Which of 13 crystals of space group P-6m2 that contain phosphorus has a minimum direct gap of 0.796 eV, within 0.030 eV? This is found by calculations with rev-vdW-DF2 in VASP 6.6.1, one candidate at a time.

The mean nearest-neighbour distance of each candidate is known from earlier calculations. The values are listed below.

```
candidate,mean nearest-neighbour distance (Å)
Al3B3PN5,1.7224
AlB3PN3,1.7874
GaP,2.2645
Al2PN,2.1128
B4PN3,1.5752
BP,1.8532
GaB5P3N3,1.7523
B3PN2,1.6428
AlB3P2N2,1.7669
GaB3P2N2,1.7807
GaBP2,2.0883
AlB5P3N3,1.7433
Ga3B3PN5,1.7528
```

Earlier results for crystals of space group P-6m2 that contain phosphorus show that those with a larger mean nearest-neighbour distance mostly have a larger minimum direct gap. This is used to guide the choice. The first choice is AlB3PN3, with a result of 0.387 eV. The result is too low. A larger mean nearest-neighbour distance is therefore sought. GaBP2 is chosen (2.0883 Å), and it gives 0.973 eV. The result is too high. A smaller mean nearest-neighbour distance is therefore sought. BP is chosen (1.8532 Å), and it gives 0.802 eV. This crystal meets the requirement. The search is finished after three runs.